Finding the thickness of a film with (10-10) faces for a set electron affinity in CdTe (wurtzite)

The task is to find the thickness of a film with (10-10) faces that brings the electron affinity of CdTe (wurtzite) to 3.646 eV, within 0.030 eV. Each run uses PBE in the unnamed code. Only the settings 4, 8.1, 12.1 and 16.1 Å are available for this search.

A first run at 16.1 Å returns 4.222 eV.
The first result, from a setting at the end of the range, lies above the target. The remaining settings all lie on one side, and the search picks 12.1 Å from them. This run returns 4.107 eV.
Continuing the same way, the search tries 8.1 Å, which yields 3.955 eV.
The step went the right way and stopped short, so the run at 4 Å, further along, follows and gives 3.664 eV.
With this result inside the tolerance, the search concludes after four runs.

The following table gives all runs in the order in which they were made.

\begin{tabular}{lr}
\hline
thickness (Å) & electron affinity (eV) \\
\hline
16.1 & 4.222 \\
12.1 & 4.107 \\
8.1 & 3.955 \\
4 & 3.664 \\
\hline
\end{tabular}